Finding a crystal with a set volume per atom among crystals of the NiAs type

Which of 14 crystals of the NiAs type has a volume per atom of 15.38 Å³, to within 0.50 Å³? We calculate the volume per atom with MACE-MPA-0 in MACE, one candidate at a time. Before any calculation, we already know the mean atomic mass of each candidate, as listed below.

| candidate | mean atomic mass (u) |
|---|---|
| NbTe | 110 |
| CoAs | 67 |
| YTe | 108 |
| AgRu | 104 |
| NbS | 62 |
| PbO | 112 |
| FeS | 44 |
| NbSe | 86 |
| CrSb | 87 |
| PdSb | 114 |
| AuSn | 158 |
| PdTe | 117 |
| VN | 32 |
| NiSb | 90 |

For crystals of the NiAs type, earlier results suggest that mean atomic mass and volume per atom mostly rise together. A candidate with a higher mean atomic mass is therefore likely to have a larger volume per atom, and we choose accordingly.

1. Our first candidate, YTe, has a volume per atom of 29.78 Å³.
2. Too high, then, and so the next candidate should have a lower mean atomic mass. We take VN (32 u) and find 8.91 Å³.
3. The last two results, joined by a straight line, reach the target at a mean atomic mass of roughly 56 u. NbS, with 62 u, is the nearest candidate left, and its result is 15.73 Å³.

The search is finished, since this crystal comes close enough to 15.38 Å³. It took three runs.